**Uniaxial stress of PbCl2 (fluorite) as a function of strain along [110] under uniaxial stress**

The target is a uniaxial stress of -0.5 GPa ± 0.1 GPa for PbCl2 (fluorite). The required strain along [110] under uniaxial stress is found from PBEsol runs in the unnamed plane-wave code. Calculations are available only at -3, -1.5, +1.5 and +3 %.

A first calculation at +3 % yields 0.9 GPa. The value is too high. Since more stretching needs more tensile stress, the next setting is +1.5 %, which gives 0.4 GPa. Linear estimation puts the target at about -1.2 %. The nearest setting available is -1.5 %, giving -0.4 GPa. With this result within tolerance, the search for -0.5 GPa ends.